## Setting the strain along [001] under uniaxial stress to obtain a target phonon-limited resistivity at 300 K for ScPt3 (Cu3Au type)

In this exercise we ask at which strain along [001] under uniaxial stress the phonon-limited resistivity at 300 K of ScPt3 (Cu3Au type) reaches 16.3 μΩ cm, within 0.1 μΩ cm. We answer the question with PBEsol calculations in the unnamed code. Keep in mind that runs are available only at 0, +1.5, +3 and +4.5 %, so the answer has to be one of these values.

As a starting point we take 0 %, and the result is 15.1 μΩ cm. Run one took an extreme setting and fell short. Settings on one side are all that is left. Trying +1.5 % gives 15.6 μΩ cm. If we draw a straight line through the two most recent results, it meets the target near +3.6 %. We therefore run at +3 %, the closest setting we can use, and get 16.3 μΩ cm. That is close enough to the target of 16.3 μΩ cm, and the search stops after three runs.